Our task is to find the strain along [11-20] under uniaxial stress at which Si3Ge5 (P3m1) has a transverse strain of -0.19 %, within 0.03 %. Calculations with GFN1-xTB, run in tblite, will answer it. Only the settings -1, -0.5, +0.5 and +1 % are open to calculation, and no values in between can be tried.

The search opens with a run at +0.5 %, which gives -0.13 %.
So far the value is too high. Physics gives a clear hint here: a crystal that is stretched in one direction usually shrinks across it. Following that hint, we move to +1 % and obtain -0.27 %.
Here the search cannot succeed. The target of -0.19 % falls between the results for the adjacent settings +0.5 % and +1 %, and neither is within the tolerance. The nearer result belongs to +0.5 % and is -0.13 %. A straight-line estimate puts the target at about +0.71 %.